The task is to find which of 13 crystals of space group Pm has a formation energy of -2.36 eV/atom, within 0.10 eV/atom. The formation energy is calculated for one candidate at a time, with r2SCAN in VASP.

The table below shows the mean nearest-neighbour distance for each candidate. These values come from earlier calculations.

| candidate | mean nearest-neighbour distance (Å) |
|---|---|
| SiGeSn4As8 | 2.50 |
| Pd4SiGe3 | 2.48 |
| TaNbP2 | 2.43 |
| Ni4SiGe3 | 2.31 |
| YSc3Al2N6 | 2.03 |
| ZrTi3Si3Ge | 2.52 |
| Cu2Ag10Sn3Sb | 2.87 |
| Pt4SiGe3 | 2.46 |
| HfTiV2O8 | 1.82 |
| Al7BSb4As4 | 2.45 |
| AlInAg2Se4 | 2.47 |
| Sb2As2Te3Se3 | 2.68 |
| Ni2Pd4GeSn2 | 2.48 |

Earlier results for crystals of space group Pm show a trend. Those with a larger mean nearest-neighbour distance mostly have a higher formation energy. This guides the choice. The rule applies only to crystals of space group Pm. The search starts with ZrTi3Si3Ge. The result is -0.77 eV/atom. That is too high. The next candidate has a smaller mean nearest-neighbour distance. It is YSc3Al2N6, with a mean nearest-neighbour distance of 2.03 Å. It gives -1.76 eV/atom. A linear estimate from the last two results points to a mean nearest-neighbour distance near 1.73 Å. The closest candidate left is HfTiV2O8, with 1.82 Å. Its result is -3.04 eV/atom. No crystal was found. By the guiding rule, the mean nearest-neighbour distance should lie between 1.82 Å and 2.03 Å. None of the remaining candidates has a mean nearest-neighbour distance in that window. The nearest value was -1.76 eV/atom, for YSc3Al2N6. The target was -2.36 eV/atom.